For CuAu (P4/mmm), the uniaxial strain along x required for a volume per atom of 14.64 Å³ within 0.03 Å³ is located by successive PBE runs in the unnamed code. Calculations are available only at the following settings: -2.5, -2, -1, -0.5, 0, +0.5, +1.5, +2, +2.5 and +3 %.

The search starts at 0 %, giving 15.01 Å³. The current value is too high. Since stretching a crystal usually gives it more volume, the next run uses −2 % and gives 14.71 Å³. Taking the last two results as linear gives about −2.47 % for the target. The nearest available setting is −2.5 %, with 14.63 Å³. As this is within tolerance of the target value, no further runs are needed.